### Finding the share of Se replaced by Te at which ZnSe (zinc blende) reaches a set lattice parameter a

Problem: at which share of Se replaced by Te does the lattice parameter a of ZnSe (zinc blende) reach 5.838 Å, within 0.020 Å? Calculations with vdW-DF-cx in SIESTA answer this. Runs can be done only at 0, 25, 50, 75 and 100 %.

At 50 %, the first run gives 5.942 Å. The result lies above the target. To find the direction, a second run is made at 100 %: 6.160 Å.

From the last two runs, a linear estimate gives about 26 %. Of the settings available, 25 % is nearest: 5.831 Å. That result is close enough to the target of 5.838 Å, and the search stops after three runs.